## Tuning the shortest interatomic distance of SnS (GeS type) by pressure

Using the unnamed code with PBE+D3(BJ), runs at several values of the pressure are made until the shortest interatomic distance of SnS (GeS type) is within 0.003 Å of 2.642 Å. Runs are available only at the following settings: -2, -1, 0, 2.1, 4.5, 9, 15, 22.5 and 30 GPa.

The first calculation is done at 15 GPa and comes out at 2.545 Å.

At this point the value is too low. We know that pressure usually brings the atoms closer together. Following that, the next choice is 2.1 GPa, and the result is 2.624 Å.

A linear estimate based on the last two runs suggests -0.8 GPa. Since -1 GPa is the nearest setting available, that is where the next run goes. It gives 2.650 Å.

From a straight line through the two latest results, the target should be reached at roughly 0.0 GPa. At 0 GPa, the nearest setting available, the result is 2.642 Å.

So the answer is 0 GPa, which gives 2.642 Å. It took four runs to get there.